The target is a strain normal to the plane of −0.65 % for TaWN2 (P3m1), within 0.10 %. The setting to vary is the biaxial strain in the (0001) plane. Each run uses PET-OMAD-S in UPET. We can run the calculation at -1.6, -0.8, +0.8 and +1.6 % only.

Start at −1.6 %. The result is 1.29 %. At this point the value is too high. The next setting follows from a known fact: a crystal that is stretched in a plane usually gets thinner across it. So we take −0.8 %. This gives 0.63 %. From the last two runs, a straight line puts the target at about +0.75 %. The nearest setting is +0.8 %. There we get −0.60 %. That is close enough. The search took three runs.